## Finding the biaxial strain in the (001) plane that gives Si5GeN8 (Pm) the effective hole mass we want

The question here is simple: which biaxial strain in the (001) plane gives Si5GeN8 (Pm) an effective hole mass of 1.109 mₑ, to within 0.020 mₑ? We answer it step by step with r2SCAN calculations in VASP 6.6.1. We are limited to a fixed set of settings here, namely -1.5, 0, +1.5 and +3 %, so no other values can be chosen.

At 0 %, the first run comes out at 1.075 mₑ. This is below the target. To see which way to move, we need a second run, so we try +3 % and get 1.039 mₑ. A linear estimate from the last two runs points to about -2.8 %. The nearest setting we can use is -1.5 %, and it gives 1.156 mₑ. The settings -1.5 % and 0 % are neighbours, and the target of 1.109 mₑ lies between their results, but neither result is within the tolerance. The closest is 0 %, with 1.075 mₑ. A straight line between the two results would reach the target at about -0.6 %.

The runs discussed above are collected in the table below, in the order in which they were carried out.

\begin{tabular}{lr}
\hline
strain (\%) & hole mass (mₑ) \\
\hline
0 & 1.075 \\
3 & 1.039 \\
-1.5 & 1.156 \\
\hline
\end{tabular}